For CuSbPCl (P3m1), the biaxial strain in the (0001) plane is sought at which the volume per atom comes to 19.751 Å³ (within 0.020 Å³). Calculations with LDA in VASP were used for this. It should be kept in mind that calculations are possible at -2.25, -1.5, -0.75 and 0 % and at no other settings.

Starting at -2.25 %, the result is 19.505 Å³. The value so far is too low. Since stretching a crystal usually gives it more volume, the next run uses -0.75 %, which gives 19.752 Å³. That lies within the tolerance, and no further runs were needed. If the runs are interpolated, exactly 19.751 Å³ corresponds to about -0.756 %.